We look for a crystal among 9 crystals of space group P4/mmm that contain oxygen with an effective hole mass of 0.852 mₑ. A deviation of up to 0.030 mₑ is accepted. Each candidate is calculated separately with FLEUR at the PBE level. All calculations start from structures relaxed with PBEsol.

We already have band gaps for all candidates from earlier calculations. They are listed below.

| candidate | band gap (eV) |
|---|---|
| Lu2ScAlO6 | 2.7 |
| LuYAl2O6 | 3.0 |
| YBi2ClO4 | 1.4 |
| LiGaO2 | 1.1 |
| Li2TaNbO6 | 1.7 |
| LaYSc2O6 | 2.6 |
| Y2ScAlO6 | 2.4 |
| LuBi2ClO4 | 1.3 |
| Ca2ZrTiO6 | 1.7 |

Earlier results for crystals of space group P4/mmm that contain oxygen show a trend. Those with a larger band gap mostly have a smaller effective hole mass. We use this to guide the choice.

The first candidate is Ca2ZrTiO6. Its effective hole mass comes out as 1.527 mₑ.

This is too high. So we pick a crystal with a larger band gap: LuYAl2O6, at 3.0 eV. It gives 0.739 mₑ.

A straight line through the last two points hits the target near a band gap of 2.8 eV. The best remaining match is Lu2ScAlO6, at 2.7 eV. Its result is 0.826 mₑ.

The result is close enough to the target. So this crystal is the one we wanted.